Search across 12 crystals of three elements. Target band gap: 6.1 eV ± 0.3 eV. Each candidate is run with HISS in the unnamed code. All structures were relaxed with r2SCAN before these calculations.

Available beforehand: mean atomic mass for every candidate.

| candidate | structure | mean atomic mass (u) |
|---|---|---|
| Ga2AsP | Cm | 61.3 |
| KIO3 | P6_3 | 42.8 |
| NiPdGe2 | P2_1/m | 77.6 |
| GeSb2Te4 | I-4m2 | 118.1 |
| NaIO3 | P6_3 | 39.6 |
| ZrHf3O8 | Amm2 | 62.9 |
| Li2GeF6 | P321 | 22.3 |
| Hf3NbO8 | Cmmm | 63.0 |
| BaPtSi3 | I4mm | 83.3 |
| LiIO3 | P6_3 | 36.4 |
| Ga4SbAs3 | Cm | 78.2 |
| SiGe2Pb3 | P3m1 | 132.5 |

Earlier results for crystals of three elements show that a higher mean atomic mass mostly comes with a smaller band gap. This guides the choice of candidate. Starting with Hf3NbO8, the band gap comes out as 0.0 eV. This lies below the target. A crystal with a lower mean atomic mass is tried next: Li2GeF6, at 22.3 u. The result is 10.4 eV. The last two points, joined by a straight line, reach the target at mean atomic mass ≈ 39.1 u. Next NaIO3 (39.6 u): 6.1 eV. Search closed. NaIO3 reaches 6.1 eV against a target of 6.1 eV.